The question here is what pressure brings the density of La2ScAlO6 (P4/mmm) to 6.455 g/cm³, to within 0.007 g/cm³. Calculations with LDA in VASP 6.6.1 answer it. For this check, the available settings are 0, 1.5, 3 and 4.5 GPa, so the answer has to come from one of those.

Starting at 0 GPa gives 6.359 g/cm³. Pressure raises the density. Given that the value is too low, 1.5 GPa is the sensible next setting, and it gives 6.406 g/cm³. A straight line through the last two runs reaches the target at about 3.1 GPa. The nearest available setting is 3 GPa, which gives 6.452 g/cm³. Close enough to the target of 6.455 g/cm³. Done after three runs.

A summary of each run follows, listed in the order it was done.

| pressure (GPa) | density (g/cm³) |
|---|---|
| 0 | 6.359 |
| 1.5 | 6.406 |
| 3 | 6.452 |